For CdHgPCl (Pmm2), the biaxial strain in the (010) plane is varied until the band gap reaches 0.952 eV within 0.010 eV. All runs use PBE in VASP 6.6.1. Calculations can be performed at -2.4, -1.2, 0, +1.2 and +2.4 % only.

The initial run is made at 0 % and gives 0.901 eV.

The result lies below the target. To find the direction, a second run at -2.4 % is needed, and it gives 0.758 eV.

A straight line through the last two runs reaches the target at about +0.9 %. The nearest available setting is +1.2 %, which gives 0.957 eV.

The result matches the target 0.952 eV within the tolerance, so no further runs are needed.